We want the volume per atom of Cu3Rh (Cmme) to be 12.39 Å³, give or take 0.02 Å³. The setting we change is the pressure. Each run is a PBE calculation in VASP. Only a fixed set of settings can be run: 0, 2, 4 and 6 GPa.

We start at 0 GPa. The result is 12.83 Å³. With the value too high, we look to what we know: pressure lowers the volume per atom. This points to 2 GPa, which gives 12.67 Å³.

Using a straight line through the last two runs, we expect the target near 5.5 GPa. The closest setting is 6 GPa, and it gives 12.38 Å³. This is close enough to the target of 12.39 Å³, and we stop after three runs.